The aim is an elastic constant C11 of 54 GPa, within 9 GPa, among 11 crystals that contain silicon. Each candidate gets its own PET-OMAD-S calculation in UPET.

Mean nearest-neighbour distances for each candidate, from earlier calculations:

```
candidate	structure	mean nearest-neighbour distance (Å)
LiBe2SiGe	P4/nmm	2.3612
Cu2HgSiTe4	I-42m	2.5852
TaSi3Ge3C	P3m1	2.2235
NaInSi	P4/nmm	2.8706
Si3SnPbC3	P3m1	2.0397
SrCd2Si2	I4/mmm	2.6994
Si3Sn2C	I-4m2	2.2902
Zr3Si3N8	P-6	1.8332
Ta4V6SiGe	P-3m1	2.5685
Si7GeC8	P3m1	1.8926
RuWSi	half-Heusler	2.4951
```

Guiding the choice: in earlier results for crystals that contain silicon, those with a larger mean nearest-neighbour distance mostly had a lower elastic constant C11.

1. First candidate: LiBe2SiGe, with an elastic constant C11 of 127 GPa.
2. With the value too high, Cu2HgSiTe4 comes next for its larger mean nearest-neighbour distance of 2.5852 Å, and it gives 71 GPa.
3. The linear estimate from the last two results is a mean nearest-neighbour distance of about 2.6532 Å. Of the crystals left, SrCd2Si2, at 2.6994 Å, is nearest, and it gives 94 GPa.
4. SrCd2Si2 moves the value away from the target, contrary to the rule of thumb. The mean nearest-neighbour distance alone does not decide the outcome, so the search continues. With the value too high, NaInSi comes next for its larger mean nearest-neighbour distance of 2.8706 Å, and it gives 53 GPa.

Found it. This crystal meets the tolerance after four runs.